Target: a density of 4.255 g/cm³, within 0.070 g/cm³. Candidates: 16 crystals that contain arsenic. Method: PBE+D3 in SIESTA, one candidate per run. The mean atomic mass of each candidate is already known and is listed below.

```
candidate     structure  mean atomic mass (u)
Al2GaInSbAs5         Cm                 73.49
Ga5AsP4             I-4                 54.74
AsF5               I4/m                 28.32
Al2In3Sb3As2        R3m                 91.35
Al2GaSb2As5          Cm                 74.18
Ga5As3P2            R3m                 63.53
Ga2SbAs           P-4m2                 84.03
Ga4AsP3           P-43m                 55.84
Ga5SbAs4             Cm                 77.01
As2IBrO2           P4mm                 64.77
Ga3InAsP3          Amm2                 61.48
In2AsP             P3m1                 83.88
Mg2AsBr            R-3m                 50.86
AlInAs2             R3m                 72.91
Al3As2P            Imm2                 43.63
In5As3P2            R3m                 86.08
```

In earlier results for crystals that contain arsenic, mean atomic mass and density mostly increase together. Candidates are chosen accordingly.

1. Ga3InAsP3 is calculated first and gives 4.458 g/cm³.
2. The result exceeds the target. The next candidate has a lower mean atomic mass: Ga4AsP3 (55.84 u), which gives 4.313 g/cm³.

The target is reached with Ga4AsP3 (4.313 g/cm³), after two runs.